**Search for the biaxial strain in the (010) plane that sets the volume per atom of WMo3 (C2/m)**

This section searches for the biaxial strain in the (010) plane that gives WMo3 (C2/m) a volume per atom of 15.577 Å³, with a tolerance of 0.010 Å³. All runs use EAM, as implemented in LAMMPS. The available settings are limited to -1.5, -1, -0.5 and 0 %.

The first run, at 0 %, gives 15.755 Å³. So far the value is too high. The next setting, -1 %, is chosen on the side indicated by the fact that stretching a crystal usually gives it more volume, and it gives 15.579 Å³. This meets the target of 15.577 Å³ within the tolerance, and no further runs are needed.